Aim of this series: the biaxial strain in the (100) plane giving PbZrO3 (P4mm) a volume per atom of 15.176 Å³ within 0.030 Å³, found from runs with PBE in GPAW. Runs were possible only at -1.5, -0.75, 0, +0.75 and +1.5 %.

Run 1 was made at 0 % and gave 14.875 Å³. So far the result was too low. It is known that stretching a crystal usually gives it more volume. On that basis +0.75 % was chosen next. It gave 15.023 Å³. A straight line through the last two runs reached the target at about +1.53 %. The nearest available setting was +1.5 %, which gave 15.173 Å³. That met the target within the tolerance. The search was closed after three runs.

The runs were as follows, in the order they were done.

\begin{tabular}{lr}
\hline
strain (\%) & volume per atom (Å³) \\
\hline
0 & 14.875 \\
0.75 & 15.023 \\
1.5 & 15.173 \\
\hline
\end{tabular}